Here the goal is a density of 4.942 g/cm³ for MgCoGeO4 (Imma), to within 0.004 g/cm³, by adjusting the biaxial strain in the (010) plane. I did the calculations with rigid-ion Morse in LAMMPS. For this I'm restricted to runs at -0.5, 0, +0.5 and +1 %.

I started at -0.5 % and got 4.996 g/cm³. The result so far is too high, and stretching a crystal usually lowers its density. That points to 0 %, and the run there gave 4.968 g/cm³. A straight line through the last two runs reaches the target at about +0.46 %. The nearest setting I can use is +0.5 %, which gives 4.940 g/cm³. That is within the tolerance, so I stopped there.